The question addressed here was at which share of S replaced by Te the mean nearest-neighbour distance of ZrSO (P2_13) would equal 2.3483 Å to within 0.0070 Å. It was answered with PBE calculations in the unnamed plane-wave code. The grid of settings comprised 0, 25, 50, 75 and 100 % only.

A first calculation was made at 50 % and gave 2.3112 Å. The result fell short of the target. With only one point available, the direction of change was unknown, and a further run at 100 % gave 2.4043 Å. According to a linear estimate based on the last two runs, the target lay at about 70 %. The next run was therefore made at 75 %, giving 2.3493 Å. With this result inside the tolerance, the search ended.